We searched for the share of Te replaced by Se that brings the formation energy of ZnCd3Te3S (Amm2) to -0.58 eV/atom within 0.01 eV/atom, using PET-OMat-S+D3(BJ) in UPET 0.3.1. No setting other than 0, 33.3, 66.7 and 100 % can be run.

At 0 %, the starting value is -0.38 eV/atom. With the first run at an extreme setting and its value too high, the search can only continue to one side. 33.3 % gives -0.43 eV/atom. Continuing in the same direction to 100 % gives -0.58 eV/atom, since the last step was not enough. The result is within tolerance, which ends the search after three runs.